## Searching films with (11-20) faces that contain phosphorus for a target electron affinity

Using revTPSS in VASP, we calculate the electron affinity of candidates from a set of 10 films with (11-20) faces that contain phosphorus, one at a time, until one lies within 0.04 eV of 3.70 eV. We did not relax the structures with the same method. They had already been relaxed with PBEsol. Here are the band gaps of the candidates, all from earlier calculations.

| candidate | crystal structure | film | band gap (eV) |
|---|---|---|---|
| Na4HgP2(11-20) | R-3m | 7.5 Å | 0.68 |
| In2AsP(11-20) | P3m1 | 8.4 Å | 1.47 |
| AlBP2(11-20) | R3m | 8.8 Å | 0.49 |
| AsP(11-20) | R3m | 5.4 Å | 0.27 |
| In3AsP2(11-20) | P3m1 | 8.4 Å | 1.27 |
| Al2AsP(11-20) | R3m | 13.8 Å | 0.90 |
| Ga5As2P3(11-20) | R3m | 3.9 Å | 1.74 |
| Al2InAsP2(11-20) | P3m1 | 8.0 Å | 1.24 |
| Ga5As4P(11-20) | R3m | 7.9 Å | 0.99 |
| Cd2PI(11-20) | P3m1 | 8.7 Å | 1.53 |

The choice is guided by what earlier results show for films with (11-20) faces that contain phosphorus: where the band gap is larger, the electron affinity is mostly smaller.

1. The search begins with AsP(11-20). Its electron affinity is 4.71 eV.
2. Too high. We pick Ga5As4P(11-20), whose band gap is larger at 0.99 eV, and obtain 4.05 eV.
3. Fitting a straight line to the last two results gives a band gap of about 1.37 eV. The best match left is In2AsP(11-20) (1.47 eV), which comes out at 3.78 eV.
4. Drawing a straight line through the last two points, we expect the target near a band gap of 1.61 eV. We pick Cd2PI(11-20) (1.53 eV), the nearest remaining, and get 3.71 eV.

Its value is close enough to 3.70 eV, which makes it the crystal we wanted. The search took four runs.